Selection among crystals that contain lead by formation energy

Among 13 crystals that contain lead, one with a formation energy of -0.38 eV/atom, within 0.08 eV/atom, is sought. Calculations use PBEsol in the unnamed plane-wave code, one candidate per run.

Known mean atomic mass for all candidates:

| candidate | mean atomic mass (u) |
|---|---|
| ZrGePb2O6 (Amm2) | 67.4 |
| Ti2SnPb3O9 (Pmm2) | 65.3 |
| VPb2BiO6 (P4/mmm) | 77.0 |
| Ti4HgPbC2 (P-6m2) | 77.9 |
| Zn3PbS4 (P3m1) | 66.4 |
| Cd4PbS5 (C2/m) | 81.7 |
| MgSn2Pb3Te6 (C2/m) | 137.4 |
| Nb2PbC (P6_3/mmc) | 101.3 |
| Hf2SiPbO8 (P3m1) | 60.0 |
| SrNb2PbO6 (P4/mmm) | 57.7 |
| Si5Pb3 (Cm) | 95.3 |
| ZrRu2PbO6 (P4/mmm) | 59.7 |
| Ba2TiPbO6 (Amm2) | 62.6 |

Within crystals that contain lead, earlier results link a higher mean atomic mass to a higher formation energy in most cases. The selection relies on this.

Starting with SrNb2PbO6, the calculated formation energy is -2.49 eV/atom. To raise the value, a crystal with a higher mean atomic mass is taken: Nb2PbC, at 101.3 u. Its result is -0.37 eV/atom. This crystal is the one sought. The search is complete.